The question is what pressure brings the change in volume per atom of InAlN2 (P3m1) to -3.65 %, give or take 0.10 %. It is settled by PBE calculations in VASP 6.6.1. Runs are possible only at 1.5, 3, 4.5 and 6 GPa.

Starting at 4.5 GPa, the value comes out at -2.78 %. Too high. The direction is not yet known, so a second run is made at 1.5 GPa. It gives -0.97 %. The last two runs, joined by a straight line, point to about 5.9 GPa. The run is made at 6 GPa, the nearest setting, and gives -3.62 %. This lies close enough to the target of -3.65 %, and the search stops after three runs.